At which biaxial strain in the (11-20) plane does the volume per atom of K2TaNbO6 (R3m) reach 13.12 Å³, within 0.04 Å³? Calculations with SevenNet-l3i5 in SevenNet 0.13.0 answer this. Runs can be made at -4.5, -3, -1.5 and 0 % only.

The first run is made at 0 %. The result is 13.39 Å³.
So far the value was too high. The search moved to -3 % because stretching a crystal usually gives it more volume. This run gave 12.88 Å³.
A linear estimate from the last two runs puts the target near -1.6 %. The closest setting is -1.5 %, which gives 13.14 Å³.
This is close enough to the target. The search took three runs in all.